### Finding the biaxial strain in its plane that gives WS2 (single layer) a chosen maximum zone-centre phonon frequency without LO shift

At which biaxial strain in its plane does the maximum zone-centre phonon frequency without LO shift of WS2 (single layer) reach 455 cm⁻¹, within 1 cm⁻¹? Calculations with GFN1-xTB in tblite answer this. Runs can be made at -0.75, 0, +0.75 and +1.5 % only.

The first run, at 0 %, gives 450 cm⁻¹. The value is below the target. The direction is not yet known, so a second run follows at +0.75 %. The result is 445 cm⁻¹. A straight line through the last two runs reaches the target at about -0.75 %. The nearest available setting is -0.75 %. It gives 455 cm⁻¹. The value is within the tolerance of the target, so the search stopped.